Which biaxial strain in the (110) plane gives YInF6 (P4/mmm) a strain normal to the plane of -0.728 %, within 0.100 %? We address this with PBEsol calculations in SIESTA 5.4.2. Calculations are available only at -1.5, -0.75, +0.75 and +1.5 %.

The initial setting is -1.5 %. It yields 1.403 %. The result to date is too high. The next step follows from the fact that a crystal that is stretched in a plane usually gets thinner across it. Setting -0.75 % gives 0.708 %. A linear estimate places the target near +0.80 %. The closest available setting is +0.75 %. The run gives -0.759 %. With this result inside the tolerance, the search stops.